This search addresses the biaxial strain in the (0001) plane at which MgSiN2 (R3m) attains an in-plane stress of −6.7 GPa (tolerance 1.0 GPa), using UPET at the PET-OMat-S+D3(BJ) level. Runs could be performed at -3, -1.5, +1.5 and +3 % only.

The first run, at −3 %, gives −13.3 GPa.

The value obtained so far was too low. Since more stretching needs more tensile stress, the search was moved to −1.5 %, where −6.2 GPa was obtained. With −6.2 GPa at −1.5 %, the target is reached. In total, two runs were required.